To find a crystal among 11 crystals of space group Cm with an electronic permittivity of 5.4 to within 0.2, sequential PBEsol calculations were carried out in VASP. Earlier calculations had provided the band gap for every candidate, as summarised in the following table.

```
candidate     band gap (eV)
CaMg3Se4                2.4
Zn3Al3AsP2S3            1.7
Mg2SiSnO6               2.1
RbPTeH2O3               2.8
NaPTeH2O3               2.8
KPTeH2O3                2.9
Al6As5P                 1.3
YAl2GaN4                2.1
CsPTeH2O3               2.7
MgZn2CdS4               1.9
BaZr2PbO6               3.4
```

Earlier results for crystals of space group Cm showed that those with a larger band gap mostly had a lower electronic permittivity. This trend guided the choice of candidates. For KPTeH2O3, calculated first, the electronic permittivity came out as 3.3. As the result was too low, Mg2SiSnO6 followed, with a smaller band gap of 2.1 eV. It gave 3.4. The value lay below the target, and the search moved to a smaller band gap. The candidate Al6As5P, with a band gap of 1.3 eV, gave 9.3. The last two results, joined by a straight line, pointed to a band gap of about 1.8 eV. Among those left, MgZn2CdS4 was closest at 1.9 eV, and it gave 5.5. This crystal was therefore identified as the one sought, and the search ended after four runs.